This record addresses the following question: at which share of Ge replaced by Si does the lattice parameter b of GeP (single layer) reach 20.7215 Å, within 0.0200 Å? The answer is determined by calculations with PBE in VASP. Calculations are available only at the following settings: 0, 16.7, 66.7, 83.3 and 100 %.

At 100 %, the initial calculation yields 20.5470 Å.

A value that is too low at the outermost setting leaves only one direction open. This was the outcome of the first run, and the search continued with 83.3 %, which gave 20.6561 Å.

From the last two points, a linear estimate puts the target at roughly 73 %. The nearest setting is 66.7 %, where the result is 20.7630 Å.

The search ends without a match. Settings 66.7 % and 83.3 % are neighbours, and their results bracket 20.7215 Å, yet both fall outside the tolerance. Linear interpolation places the target at roughly 73 %. The nearest result is that of 66.7 %, namely 20.7630 Å.